The question addressed here is at which biaxial strain in the (001) plane the density of Cu5AgSn2 (Pmm2) comes to 9.49 g/cm³ within 0.01 g/cm³. Calculations with PET-OMAD-S in UPET 0.3.1 provide the answer. Runs can be carried out at -1.6, -0.8, 0, +0.8 and +1.6 %, and at no other setting.

The first run, at 0 %, gives 9.44 g/cm³.

The value obtained so far is too low. Since stretching a crystal usually lowers its density, the next run uses −0.8 %, which gives 9.49 g/cm³. The result therefore matches the target of 9.49 g/cm³ within the tolerance, and no further runs are needed.